Among 8 crystals of space group Fddd, a crystal is sought whose band gap equals 1.418 eV to within 0.040 eV. Candidates are calculated one after the other with WC in SIESTA. The crystal structures used here had previously been relaxed with PBE. The mean atomic mass of each candidate is already known and is listed below.

| candidate | mean atomic mass (u) |
|---|---|
| CaMn2O4 | 30.6 |
| SrMn2O4 | 37.4 |
| Rb2Pd3Te4 | 111.2 |
| K2Pd3Te4 | 100.9 |
| MgMn2O4 | 28.3 |
| Mn2CdO4 | 40.9 |
| Mn2HgO4 | 53.5 |
| Na2PtO3 | 48.2 |

In earlier results for crystals of space group Fddd, the mean atomic mass and the band gap mostly move in opposite directions: a higher mean atomic mass goes with a smaller band gap. This is used to select candidates. The first candidate is Rb2Pd3Te4, whose band gap comes out as 0.488 eV. Since the value is too low, a candidate with a lower mean atomic mass follows, namely Na2PtO3 with 48.2 u. The calculation gives 1.393 eV. The search is complete, since this crystal meets the target, 1.418 eV.